Finding the thickness of a film with (100) faces at which NiPt (C2/m) reaches a target mean nearest-neighbour distance

Calculations with CHGNet 0.3.0 in the chgnet package were used to determine the thickness of a film with (100) faces at which NiPt (C2/m) attains a mean nearest-neighbour distance of 2.5675 Å, within 0.0004 Å. Within this study, runs can be made at 4.4, 8.7, 13.1 and 17.4 Å and at no other setting.

Our initial setting of 17.4 Å gives 2.5686 Å. 13.1 Å was tried next, because the first run, made at the end of the range of settings, gave a value that was too high and left candidates on one side only. It gave 2.5676 Å. Since this result is within the tolerance, no further runs were needed. In total, the search took two runs.